For Si2Ge (Imma), the pressure was sought at which the lattice parameter b equals 11.3317 Å to within 0.0100 Å, using CP2K with LDA. No settings other than 0, 1.5, 3, 4.5 and 6 GPa are accessible in the calculations.

An initial calculation at 4.5 GPa resulted in 11.3892 Å. As the result is too high and pressure usually shortens the lattice parameters, the search was moved accordingly. With 6 GPa, 11.3383 Å was obtained. This lies within the tolerance, and the search was completed.